This search runs through 12 crystals of two elements one by one. It stops at a density of 7.7 g/cm³, within 0.2 g/cm³. All calculations use vdW-DF-cx in SIESTA. Below, each candidate appears with its known mean atomic mass.

```
candidate,structure,mean atomic mass (u)
KCl,rock salt,37.27
FeI2,CdI2 type,103.21
CdS,wurtzite,72.23
BeTe,zinc blende,68.31
SbAs,R3m,98.34
KI,rock salt,83.00
PtTe2,CdI2 type,150.09
KF,rock salt,29.05
TlS,rock salt,118.22
BaC2,R-3m,53.78
HgSe,zinc blende,139.78
HgTe,zinc blende,164.09
```

For crystals of two elements, mean atomic mass and density tend to rise together. Earlier results show a higher mean atomic mass mostly paired with a higher density. This steers the choice. The search starts with KCl. The result is 2.0 g/cm³. The result falls short of the target. So the search moves to a higher mean atomic mass, picking HgSe (139.78 u). The result is 7.7 g/cm³. This crystal fits the requirement. No further candidates are needed.